Search over pressure for a wanted mean nearest-neighbour distance of TaMoN2 (P-6m2)

The aim was to find the pressure at which the mean nearest-neighbour distance of TaMoN2 (P-6m2) reached 2.1839 Å, within 0.0006 Å. Calculations with PBE in GPAW were used to answer this. Runs were possible only at the following settings: 0, 2, 4 and 6 GPa.

At 0 GPa, the first run gave 2.1966 Å. The run left the value too high. As pressure usually brings the atoms closer together, the setting was moved to 2 GPa, and the result was 2.1924 Å. A straight line through the last two runs reached the target at about 6.0 GPa. The nearest setting available was 6 GPa, which gave 2.1843 Å. This was within the tolerance of the target, and the search ended after three runs.